The aim is to find the thickness of a film with (001) faces at which GaAu (Pnma) has a surface energy of 0.798 J/m², within 0.007 J/m². The runs use PBE in VASP. Calculations are available only at 6.5, 9.7, 12.9 and 16.1 Å.

The search starts at 9.7 Å. This gives 0.763 J/m². This is too low. One run does not show which way to go. A second run is made at 6.5 Å. It gives 0.654 J/m².

The target lies in the other direction. The next run is made at 12.9 Å. It gives 0.766 J/m². The direction was right, but the step was too short. A run at 16.1 Å follows. The result is 0.799 J/m². The result lies within the tolerance. No further runs were needed.